The task was to identify which of 10 crystals of space group P222_1 has a density of 10.15 g/cm³ within 0.10 g/cm³. The density was computed successively for individual candidates with PBEsol in VASP 6.6.1. The candidates and their previously known mean atomic mass are as follows.

```
candidate,mean atomic mass (u)
GaInAsP,72.6
AuPdSn4Bi4,161.4
Al2AgAuS4,60.9
Li2ScInS4,37.7
InTlAu2S4,105.2
CaMgPb2P4,75.3
In2AgAuS4,82.8
AlGaCu2Se4,67.5
In4Sb2AsP,101.1
GaInAu2S4,88.3
```

The choice of candidates was guided by earlier results for crystals of space group P222_1, in which a higher mean atomic mass mostly goes with a higher density. For AlGaCu2Se4, the first candidate, the calculation yields 5.23 g/cm³. With the value below the target, the search moved to AuPdSn4Bi4, a crystal with a higher mean atomic mass (161.4 u), which gives 10.22 g/cm³. This agrees with the target of 10.15 g/cm³ within the tolerance, so this crystal is the one sought, identified after two runs.